### Adjusting the biaxial strain in the (001) plane to obtain a chosen minimum direct gap for SiGe3O8 (Cmmm)

In this section I look for the biaxial strain in the (001) plane that brings the minimum direct gap of SiGe3O8 (Cmmm) to 2.129 eV, within 0.010 eV, with calculations done in VASP at the PBEsol level. Only the settings 0, +1, +2 and +3 % were available for the runs.

The search begins at 0 %, where the result is 2.227 eV.

Run one used an end setting and came out too high. That leaves settings on one side only. Next is +1 %, which gives 2.123 eV.

Since this result lies within the tolerance, the search was complete after two runs.